Screening of crystals that contain molybdenum for a target mean nearest-neighbour distance

The aim of this search is to identify, among 9 crystals that contain molybdenum, one whose mean nearest-neighbour distance equals 2.70 Å to within 0.02 Å. Each candidate was calculated individually with Quantum ESPRESSO at the PBEsol level.

The candidates and their known mean atomic mass are as follows.

| candidate | structure | mean atomic mass (u) |
|---|---|---|
| WMo6 | Fmmm | 108.51 |
| TiWMo2Ge8 | Pm | 83.72 |
| Ta5MoC3N3 | P3m1 | 89.90 |
| W2MoO9 | P4/mmm | 50.64 |
| Ru5Mo3 | R32 | 99.15 |
| TaW5Mo2 | I4/mmm | 161.51 |
| NbCo10Mo | R-3 | 64.85 |
| ZrMoTe8 | P422 | 120.80 |
| NbMo5 | Cmmm | 95.44 |

Previous results for crystals that contain molybdenum show a general tendency for the mean nearest-neighbour distance to be larger when the mean atomic mass is higher, and candidates were chosen with this in mind. We began with Ta5MoC3N3, obtaining a mean nearest-neighbour distance of 2.18 Å. As the result falls short of the target, we turned to TaW5Mo2, whose mean atomic mass is higher (161.51 u). The calculated value is 2.74 Å. This is too high, so a crystal with a lower mean atomic mass was chosen next: ZrMoTe8, with a mean atomic mass of 120.80 u. It gives 2.84 Å. For ZrMoTe8, the value departs from the target instead of approaching it. The mean atomic mass alone therefore does not account for the trend. As the result exceeds the target, we turned to WMo6, whose mean atomic mass is lower (108.51 u). The calculated value is 2.71 Å. This crystal is therefore the one sought, and the search ends here.